Which strain along [100] under uniaxial stress gives CeHf3Si4 (Pm) a density of 9.082 g/cm³, within 0.004 g/cm³? Calculations with PBEsol, carried out in VASP, settle this. No settings other than -1, -0.5, 0, +0.5 and +1 % can be run.

The search begins at 0 %, which yields 9.061 g/cm³.

Because stretching a crystal usually lowers its density, the search can respond to a value that is too low in a definite way. It continues with -1 %. That run gives 9.104 g/cm³.

A linear estimate based on the two most recent runs gives about -0.49 %. The nearest setting available is -0.5 %, and the result there is 9.082 g/cm³.

This result is within the tolerance. No further run is needed.